The shear strain between [100] and [010] at which the mean nearest-neighbour distance of ZrTi3Si3Ge (Pm) comes to 2.5100 Å, within 0.0010 Å, is sought. Calculations were performed with PBEsol in SIESTA 5.4.2. No settings other than 0, +1.8, +3.6 and +5.4 % were considered in the calculations.

The search is started at 0 %, where 2.5173 Å is obtained. A value that was too high was obtained in the first run, which used one of the two extreme settings. The remaining candidates all lay on one side, and +3.6 % was taken next. The result was 2.5026 Å.

A straight line through the last two runs reaches the target at about +1.8 %. The nearest available setting is +1.8 %, which gives 2.5102 Å. This meets the target: at +1.8 %, 2.5102 Å is obtained. In total, three runs were made.